A worked example: screening crystals of four elements by mean nearest-neighbour distance

The task is to pick, from 12 crystals of four elements, a crystal whose mean nearest-neighbour distance is 2.65 Å, give or take 0.05 Å. Each candidate is calculated in turn with PBE, using VASP 6.6.1.

The table below lists the mean atomic mass of each candidate, which is already known:

```json
[
  {"candidate": "MnH4Cl2O2", "structure": "C2/m", "mean atomic mass (u)": 18.0},
  {"candidate": "AuPtSnBi", "structure": "P3m1", "mean atomic mass (u)": 179.9},
  {"candidate": "AlGa5Sb5N", "structure": "Cm", "mean atomic mass (u)": 83.2},
  {"candidate": "Pb8Te3Se3S2", "structure": "Pm", "mean atomic mass (u)": 146.3},
  {"candidate": "ZrHfNbN3", "structure": "P3m1", "mean atomic mass (u)": 67.4},
  {"candidate": "NdAuIrSi3", "structure": "P-6m2", "mean atomic mass (u)": 102.9},
  {"candidate": "TiTeH2O6", "structure": "R-3", "mean atomic mass (u)": 27.3},
  {"candidate": "BaSr2Ti3O9", "structure": "P4/mmm", "mean atomic mass (u)": 40.0},
  {"candidate": "Zn3HgSe2S2", "structure": "Pmm2", "mean atomic mass (u)": 77.3},
  {"candidate": "TaNbPtRu5", "structure": "Pmm2", "mean atomic mass (u)": 121.8},
  {"candidate": "SrPd2AsP", "structure": "I4mm", "mean atomic mass (u)": 81.3},
  {"candidate": "Hf2TiSiO8", "structure": "Cmm2", "mean atomic mass (u)": 46.7}
]
```

Among crystals of four elements, a higher mean atomic mass mostly goes together with a larger mean nearest-neighbour distance, as earlier results show. This gives us a useful hint for choosing the next candidate.

First we take BaSr2Ti3O9, for which the mean nearest-neighbour distance is 2.14 Å. Too low, so next comes SrPd2AsP with a higher mean atomic mass of 81.3 u, giving 2.62 Å. This lies close enough to 2.65 Å, so the search ends with this crystal after two runs.